At what biaxial strain in the (100) plane does the mean nearest-neighbour distance of CaTiSiO5 (C2/c) reach 1.7983 Å within 0.0020 Å? Runs with LDA in CP2K settle this. Calculations are available only at 0, +1.5, +3 and +4.5 %, so the answer must be chosen from these settings.

The first run, at 0 %, gives 1.7583 Å. Because stretching a crystal usually moves its atoms apart, a value that is too low calls for a move to +1.5 %. That setting gives 1.7714 Å. A linear estimate from the last two results puts the target at about +4.6 %, so the run is made at +4.5 %, the closest setting available, and gives 1.7972 Å. This meets the target: at +4.5 %, the value is 1.7972 Å, found after three runs.